Among 9 crystals of space group P-6m2 that contain rhenium, we seek one whose density is 11.3 g/cm³ within 0.2 g/cm³, calculating candidates one by one with LDA in Quantum ESPRESSO. The candidates, together with their mean atomic mass, already known, are set out below.

```
candidate  mean atomic mass (u)
Fe9Re                      68.9
Pt9Re                     194.2
ZrReB4                     53.4
TaReB4                     68.4
ReWTe2S2                  114.9
ReSeS                      99.1
Pd9Re                     114.4
Ru9Re                     109.6
NbReB4                     53.7
```

The choice is guided by earlier results for crystals of space group P-6m2 that contain rhenium, in which the density is mostly higher where the mean atomic mass is higher. First in line is Pt9Re, with a calculated density of 21.9 g/cm³. The value lies above the target, and Fe9Re, whose mean atomic mass of 68.9 u is lower, is tried next. The result is 11.2 g/cm³. The target of 11.3 g/cm³ is matched to within the tolerance, and the search among the crystals stops here.